# Dependence of the density of CoRuSi4 (R-3m) on pressure

The aim is to find the pressure at which the density of CoRuSi4 (R-3m) reaches 5.464 g/cm³, within 0.009 g/cm³. Calculations with MACE-MPA-0 in MACE are used to answer this. Calculations are available only at 0, 1.5, 3, 4.5 and 6 GPa, so the question can be answered only for these settings.

A first calculation is made at 4.5 GPa and gives 5.506 g/cm³.

Given that pressure raises the density, and that the present value is too high, the setting 3 GPa follows. Its result is 5.461 g/cm³.

In total two runs were needed, as this result falls within the tolerance.

Between the runs, interpolation gives about 3.10 GPa as the setting for exactly 5.464 g/cm³.